To identify, among 12 films with (110) faces, a crystal with an electron affinity of 3.87 eV to within 0.04 eV, revPBE calculations in GPAW are carried out for one candidate after another. The geometries used here are those obtained from an earlier relaxation with PBE.

For each candidate the band gap has been computed before, and the results are set out here.

```
candidate	crystal structure	film	band gap (eV)
CuInS2(110)	I-42d	7.9 Å	0.700
PbTe(110)	rock salt	11.6 Å	0.386
GaSb(110)	zinc blende	4.4 Å	0.990
AlCuTe2(110)	I-42d	4.3 Å	1.950
GaCuS2(110)	I-42d	7.6 Å	1.386
GaP(110)	zinc blende	7.8 Å	1.375
TiPtSi(110)	half-Heusler	10.4 Å	0.160
SiGeSn2(110)	C2/m	6.1 Å, H-capped	1.686
Ga2SbP(110)	–	9 Å, P at the surface	0.418
InAgS2(110)	I-42d	8.4 Å	1.237
SiO2(110)	C222_1	13.2 Å	1.686
CdSe(110)	zinc blende	4.4 Å	1.936
```

Which candidate to try is decided with reference to films with (110) faces, for which earlier work shows that a larger band gap is mostly accompanied by a smaller electron affinity.

1. First in line is GaP(110), with a calculated electron affinity of 3.97 eV.
2. As the result exceeds the target, the next candidate should have a larger band gap. GaCuS2(110), with 1.386 eV, yields 3.85 eV.

This crystal therefore meets the requirement, and the search is complete.